**Control of minimum direct gap in Ga4As3P (Pm) by pressure**

Calculations with PBEsol+D3 in GPAW are used to find the pressure that brings the minimum direct gap of Ga4As3P (Pm) to 0.80 eV within 0.01 eV. Calculations are available only at the following settings: 0, 0.5, 1, 1.5 and 2 GPa.

A first calculation at 0 GPa yields 0.74 eV.

The first run used the setting at one end of the available range, and its result was too low. Only settings on one side therefore remain, and the next run uses 1 GPa. It gives 0.80 eV. This meets the tolerance, and the search is complete after two runs.